The question here is which biaxial strain in the (111) plane brings the density of Y2Ti2O7 (Fd-3m) to 4.933 g/cm³, within 0.010 g/cm³. I ran r2SCAN in the unnamed plane-wave code to find it. The available runs cover -1.6, -0.8, 0, +0.8 and +1.6 % and nothing in between.

At 0 % the result is 4.979 g/cm³.

At this point the value was too high, and it is known that stretching a crystal usually lowers its density. Following that, I tried +0.8 %, which gave 4.930 g/cm³.

This lies close enough to the target of 4.933 g/cm³, and I stopped after two runs.

Between the runs, the interpolated setting for exactly 4.933 g/cm³ is about +0.751 %.